Among 11 crystals of four elements, a crystal with a mean nearest-neighbour distance of 2.54 Å, to within 0.02 Å, was sought. Candidates were calculated one after another with PBEsol, using VASP. The mean atomic mass of each candidate was already known and is listed in the following table.

| candidate | mean atomic mass (u) |
|---|---|
| ZrSnPb2O6 (Pm) | 72 |
| Zr3Hf3N4O6 (Cm) | 60 |
| ScPb2SbO6 (P4/mmm) | 68 |
| CdHg3SeS3 (Amm2) | 111 |
| Sr3HfNb2O9 (P4/mmm) | 51 |
| BaCaTi2O6 (P4mm) | 37 |
| CaAlPO (P6_3mc) | 29 |
| SmYAu2Bi4 (P4mm) | 184 |
| AlIn7Sb2N6 (Pm) | 72 |
| LaTiSeO2 (P4/mmm) | 60 |
| SrTi2SnO6 (Fm-3m) | 40 |

Earlier work on crystals of four elements had shown a general tendency for a higher mean atomic mass to accompany a larger mean nearest-neighbour distance, and the search followed this tendency.

1. For Sr3HfNb2O9, the first candidate, the calculated mean nearest-neighbour distance was 2.18 Å.
2. As the value fell short of the target, the next candidate was CdHg3SeS3, whose mean atomic mass was higher at 111 u. The result was 2.55 Å.

This result identified the crystal that had been sought, after two runs.